**Number of layers and the minimum direct gap of SiH (P-3m1)**

Calculations with r2SCAN+D3(BJ) in GPAW 26.7.0 are used to determine the number of layers at which SiH (P-3m1) has a minimum direct gap of 2.47 eV, within 0.02 eV. Because the runs were restricted to 1, 2, 3 and 5 layers, intermediate settings are not considered here.

For the first run, at 2 layers, the value obtained is 2.54 eV.

The value is too high. Since one run alone does not indicate the direction, a second calculation follows at 1 layer, yielding 2.71 eV.

Because the last change led away from the target, the next setting, 5 layers, lies on the other side. It gives 2.38 eV.

The runs at 2 layers and 5 layers fall on either side of the target. A run at 3 layers, between them, gives 2.47 eV.

The result is close enough to the target value of 2.47 eV, so the search ends after four runs.